### Which of the crystals of space group Pm-3m has the longitudinal speed of sound we want

We have 10 crystals of space group Pm-3m and want one whose longitudinal speed of sound is 4.826 km/s, give or take 0.200 km/s. We calculate the longitudinal speed of sound for one candidate after another with MACE-MPA-0 in MACE.

Earlier calculations already give the volume per atom of each candidate, so we list them here.

| candidate | volume per atom (Å³) |
|---|---|
| Ta3WC4 | 10.976 |
| Sr3SiO | 25.706 |
| Ca3MnO4 | 13.496 |
| Zr4CN3 | 12.378 |
| As | 20.233 |
| Sr3ZnO | 27.894 |
| Zn3PbTe4 | 27.439 |
| Ca3ZnO | 22.810 |
| Ba3ZnO | 33.339 |
| Zn3CdO4 | 11.178 |

If we look at earlier results for crystals of space group Pm-3m, a larger volume per atom mostly comes with a lower longitudinal speed of sound. We choose the next candidate with that in mind.

First up is Ta3WC4. It comes out at 6.677 km/s.

Too high. We move to a larger volume per atom and take As, whose volume per atom is 20.233 Å³. It gives 4.806 km/s.

That is the one we want, so we stop the search after two runs.